Using PBEsol in Quantum ESPRESSO, we calculate the ionisation energy of 15 films with (001) faces one by one until we find a value within 0.1 eV of 5.6 eV. Earlier calculations give the following values of mean nearest-neighbour distance for the candidates:

| candidate | crystal structure | film | mean nearest-neighbour distance (Å) |
|---|---|---|---|
| MgHf2O5(001) | Cmcm | 10.4 Å | 1.960 |
| HfO2(001) | P2_1/c | 7.8 Å | 1.988 |
| NaLiV2O6(001) | C2/c | 10.7 Å | 1.781 |
| ZnO(001) | rock salt | 10.7 Å | 2.122 |
| Ba2ZrO4(001) | I4/mmm | 6.7 Å | 2.308 |
| Li2TiF6(001) | P4_2/mnm | 17.8 Å | 1.891 |
| Cs2KI3(001) | – | 10 Å, Cs at the surface | 3.502 |
| YScInN3(001) | – | 10 Å, Y at the surface | 2.205 |
| La2O3(001) | P-3m1 | 12.1 Å | 2.413 |
| ZrTiO4(001) | P2_1 | 15.2 Å | 1.969 |
| YVO4(001) | I4_1/a | 11.1 Å | 1.809 |
| NaScSi2O6(001) | C2/c | 10.3 Å | 1.703 |
| NbAlO4(001) | C2/m | 6.2 Å | 1.865 |
| NbGaO4(001) | C2/m | 12.6 Å | 1.885 |
| YNbO4(001) | P2/c | 5.3 Å | 1.920 |

In earlier results for films with (001) faces, candidates with a larger mean nearest-neighbour distance mostly showed a lower ionisation energy. That trend guides the selection here.

Run 1: HfO2(001), giving 7.2 eV. That is above the target, so the next candidate should have a larger mean nearest-neighbour distance: La2O3(001), whose mean nearest-neighbour distance is 2.413 Å. It gives 5.6 eV. This crystal meets the target of 5.6 eV within the tolerance, so it is the one we were looking for, found after two runs.